# Choosing from crystals of three elements on the basis of effective electron mass

This entry seeks a crystal with an effective electron mass of 0.721 mₑ, within 0.020 mₑ, among 16 crystals of three elements. Each candidate is calculated in turn with rSCAN, using GPAW 26.7.0. The calculations start from structures relaxed beforehand with PBE.

For each candidate, the minimum direct gap has already been calculated. The values are as follows.

| candidate | minimum direct gap (eV) |
|---|---|
| Si2GeO6 (C2) | 5.4 |
| Zn2In2O5 (P6_3/mmc) | 1.1 |
| AlGaO3 (R-3) | 4.6 |
| Al5BP6 (Cm) | 1.5 |
| Tl3SbS3 (R3m) | 1.8 |
| HfGeO4 (Cmmm) | 2.0 |
| Al3SbAs2 (Imm2) | 1.4 |
| Tl3SbO3 (R3m) | 2.1 |
| AuBS2 (I-42d) | 1.9 |
| Tl3Br2Cl (P-6m2) | 2.4 |
| Na5Sr2As3 (I4/mmm) | 0.8 |
| Al4AsP3 (P-43m) | 1.6 |
| Mg2In2O5 (P6_3/mmc) | 2.1 |
| Li3PO4 (Pmn2_1) | 6.6 |
| NaLi2F3 (I4/mmm) | 8.2 |
| Al2SbAs (P-4m2) | 1.0 |

Earlier results for crystals of three elements show that those with a larger minimum direct gap mostly have a larger effective electron mass. This guides the choice of candidate.

The first candidate is Al5BP6, with an effective electron mass of 0.390 mₑ. The result falls short of the target. The next candidate is therefore Si2GeO6, whose minimum direct gap is larger at 5.4 eV, and it yields 0.532 mₑ. The value lies below the target, so NaLi2F3, whose minimum direct gap of 8.2 eV is larger, is calculated next, giving 0.717 mₑ. As the value meets the target of 0.721 mₑ within the tolerance, the search ends with this crystal.